The question is at which strain along [010] under uniaxial stress the volume per atom of Si3Ge2SnN8 (Pm) comes to 12.17 Å³, within 0.02 Å³. It is settled by PET-OMat-S calculations run in UPET. The settings open to us are limited to -2, -1, 0, +1 and +2 %.

A first calculation at +1 % yields 12.24 Å³. Stretching a crystal usually gives it more volume. With the current value too high, that points to -1 %, which gives 12.08 Å³. A straight line through the last two runs reaches the target at about +0.1 %. The nearest available setting is 0 %, which gives 12.16 Å³. Target reached within the tolerance after three runs, so no further runs are needed.